**Finding the pressure that gives ZnSe (zinc blende) a chosen bulk modulus**

Here the task is to find the pressure that brings the bulk modulus of ZnSe (zinc blende) to 70.35 GPa, with a tolerance of 0.60 GPa. The runs are done with PBEsol in VASP 6.6.1. My calculations are limited to the following settings: 0, 1, 2 and 3 GPa.

The first run, at 2 GPa, gives 74.63 GPa. The value is too high. With only one run I cannot yet tell in which direction to move, so I make a second run at 0 GPa, which gives 65.47 GPa. The linear estimate from the last two runs is about 1.1 GPa. The nearest setting I can use is 1 GPa, and there I obtain 70.21 GPa. This is near enough to 70.35 GPa, and the search is finished.